Finding the pressure at which CdSe (wurtzite) reaches a given change in volume per atom

In this exercise we look for the pressure at which CdSe (wurtzite) has a change in volume per atom of −9.1 %, within 0.4 %. The calculations are done with r2SCAN+D4 in VASP. Runs are available only at 2, 4, 6 and 8 GPa, and no intermediate settings may be used.

A first calculation at 4 GPa yields −6.3 %. That lies too high, but with only one result we cannot yet tell which way to move. A second run at 8 GPa gives −10.9 %.

The straight line through the two latest runs meets the target at about 6.4 GPa. Taking the nearest available setting, 6 GPa, we find −8.8 %. Since this is close enough to the target of −9.1 %, no further runs are needed.

The runs discussed so far are gathered here, listed in the order in which they were performed.

```
pressure (GPa)  change in volume (%)
4                               −6.3
8                              −10.9
6                               −8.8
```